Goal: a density of 4.284 g/cm³ ± 0.008 g/cm³ for YAlN2 (P3m1), by varying the biaxial strain in the (0001) plane. Calculations: PBEsol, VASP. Runs are possible only at -2, -1, 0, +1 and +2 %.

First, at 0 %, the result is 4.241 g/cm³. The value is too low. Since stretching a crystal usually lowers its density, the next setting is -1 %, which gives 4.282 g/cm³. The target of 4.284 g/cm³ is met within the tolerance, and the search stops here.